This page tracks a search for the strain along [100] under uniaxial stress that brings the volume per atom of ZnCu2GeSe4 (I-42m) to 21.20 Å³ within 0.01 Å³, with each run done in the unnamed code at the PBEsol0 level. The settings open to us are -3.6, -2.4, -1.2 and 0 %, and no runs are possible in between.

At 0 %, the first calculation yields 21.26 Å³. Our current value is too high. Physics points the way here: stretching a crystal usually gives it more volume. Following that, we moved to −2.4 % and obtained 21.13 Å³. A straight line through the last two runs reaches the target at about −1.1 %. The nearest available setting is −1.2 %, and it gives 21.20 Å³. The result is within the tolerance, which completes the search after three runs.